Selection of crystals of space group P-3m1 by bulk modulus

Which of 12 crystals of space group P-3m1 has a bulk modulus of 43 GPa, within 8 GPa? The bulk modulus is calculated for one candidate at a time with PET-MAD-S 1.6+D3(BJ) in UPET 0.3.1. From earlier calculations, the candidates have the following mean nearest-neighbour distances.

```
candidate    mean nearest-neighbour distance (Å)
Sc2AlN3                                   2.1449
ZrHfSe4                                   2.6760
W2TeS3                                    2.4648
MgZn3I8                                   2.8465
Cs2MgCdBr6                                2.9131
LiSbS2                                    2.6968
Rb4TiPtCl12                               2.5886
ZrSn3S8                                   2.5728
Rb4TiPtH12                                1.9970
Sc2GaN3                                   2.1789
Cs3Cd2PbF9                                2.4303
Sc2InN3                                   2.2467
```

Earlier results for crystals of space group P-3m1 show that those with a larger mean nearest-neighbour distance mostly have a lower bulk modulus, which guides the choice of candidates.

1. The first calculation, of ZrHfSe4, yields 32 GPa.
2. Since the value is too low, Rb4TiPtCl12 follows, with its smaller mean nearest-neighbour distance of 2.5886 Å. The result is 17 GPa.
3. Contrary to the rule of thumb, Rb4TiPtCl12 departs further from the target, showing that mean nearest-neighbour distance does not decide alone. To raise the result, W2TeS3, with a smaller mean nearest-neighbour distance of 2.4648 Å, is calculated next: 59 GPa.
4. The last two results, joined by a straight line, point to a mean nearest-neighbour distance near 2.5120 Å. Among those left, ZrSn3S8 at 2.5728 Å is closest, and it gives 38 GPa.

This crystal is therefore the one sought, and the search ends.